Target: a density of 2.417 g/cm³ for MgCN2 (R-3m), within 0.100 g/cm³. Setting varied: share of Mg replaced by Cd. Method: PBEsol in VASP 6.6.1. The data set covers 0, 33.3, 66.7 and 100 % and no other settings.

First run: at 33.3 %, 3.368 g/cm³.

The result is above the target. A second run at 0 % shows the direction. It gives 2.468 g/cm³.

This is within the tolerance. The search ends here.